Target: maximum zone-centre phonon frequency without LO shift of 631 cm⁻¹, within 10 cm⁻¹, among 12 crystals of space group P4mm that contain oxygen. Method SevenNet-0+D3(BJ), program SevenNet, one candidate per run.

The volume per atom of each candidate, taken from earlier calculations, is listed below.

| candidate | volume per atom (Å³) |
|---|---|
| BaTiO3 | 13.112 |
| MgPbO2 | 16.967 |
| ZrPbI2O2 | 22.878 |
| KNbSb2O6 | 16.334 |
| SrTaNO2 | 13.363 |
| LiNbSb2O6 | 14.586 |
| BaCaTi2O6 | 12.297 |
| BaZrI2O2 | 23.996 |
| BaTaNO2 | 14.110 |
| MgSn5O6 | 17.481 |
| LaBiI2O2 | 25.178 |
| CaZrI2O2 | 21.660 |

The selection was guided by earlier results for crystals of space group P4mm that contain oxygen, according to which those with a larger volume per atom mostly have a lower maximum zone-centre phonon frequency without LO shift. For MgPbO2, taken first, the maximum zone-centre phonon frequency without LO shift is found to be 542 cm⁻¹. To raise the value, BaTaNO2 is calculated (volume per atom 14.110 Å³, smaller): 623 cm⁻¹. This crystal is the one sought, and the search ends here.